Calculations with PET-OMat-S+D3(BJ), run in UPET, are used here to find the share of Ge replaced by Si that brings the Young's modulus of Ge5SnN8 (Pm) to 218 GPa within 2 GPa. Runs are possible at 40, 60, 80 and 100 %, and at no other settings.

A first calculation is made at 60 %. It returns 199 GPa. Too low, then. To learn which way the value moves, a second calculation at 40 % follows, and it yields 177 GPa.

The last two points, joined by a straight line, suggest about 77 %. Taking the nearest setting, 80 %, the result is 201 GPa. The last step went the right way but not far enough, so the next run goes further, to 100 %. It gives 218 GPa. That meets the target within the tolerance, so no further runs are needed.